Biaxial strain in the (001) plane as a control on the mean nearest-neighbour distance of Mo2SiGe3 (Pm)

Our target is a mean nearest-neighbour distance of 2.5902 Å for Mo2SiGe3 (Pm), within 0.0020 Å. We vary the biaxial strain in the (001) plane and calculate each setting with PBEsol in VASP. The answer has to come from a fixed set of settings, because runs are possible only at 0, +1, +2 and +3 %.

We start with 0 % and obtain 2.5556 Å. The value so far is too low. Since stretching a crystal usually moves its atoms apart, we move to +2 %, which gives 2.5797 Å. A straight line through the last two runs reaches the target at about +2.9 %. The nearest available setting is +3 %, which gives 2.5905 Å. This is within the tolerance, so the search stops here.